The aim was to find, among 14 crystals that contain fluorine, one whose minimum direct gap is 2.8 eV to within 0.3 eV, calculating candidates one after another with rSCAN in VASP. For each candidate the mean atomic mass was known beforehand, as the table shows.

| candidate | mean atomic mass (u) |
|---|---|
| LiHF2 (R-3m) | 11.5 |
| LiGaF4 (P-43m) | 25.4 |
| LiBF4 (P-43m) | 15.6 |
| AgHF2 (R-3m) | 36.7 |
| MgF2 (fluorite) | 20.8 |
| Cd2HgF6 (P-3m1) | 59.9 |
| ZnCd2F6 (P-3m1) | 44.9 |
| Rb2InAgF6 (Fm-3m) | 50.8 |
| ZrNF (half-Heusler) | 41.4 |
| TaO2F (P4/mmm) | 58.0 |
| LiAlF4 (P-43m) | 18.3 |
| NbO2F (P4/mmm) | 36.0 |
| Rb2NaInF6 (Fm-3m) | 42.3 |
| Mg2ScSe3F (P-6m2) | 49.9 |

Earlier results for crystals that contain fluorine show that those with a higher mean atomic mass mostly have a smaller minimum direct gap, which guides the choice among these candidates.

The first candidate is LiBF4, whose minimum direct gap comes out as 10.4 eV. The value is above the target, and the next candidate therefore has a higher mean atomic mass. For TaO2F, with 58.0 u, the result is 3.0 eV. The result falls within the tolerance, so this is the crystal the search was looking for.